At which strain along [0001] under uniaxial stress does the volume per atom of Mg2ZnO3 (P-3m1) reach 9.419 Å³, within 0.004 Å³? Calculations with PBEsol in the unnamed plane-wave code answer this. Runs can only be done at -1.5, -1, -0.5 and 0 %. Nothing in between is available.

The first run, at 0 %, gives 9.471 Å³. So far the result is too high. It is known that stretching a crystal usually gives it more volume. This points to -1 % as the next setting, and it gives 9.417 Å³. This lies within the tolerance, and the search ends. For exactly 9.419 Å³, interpolation between the runs suggests about -0.963 %.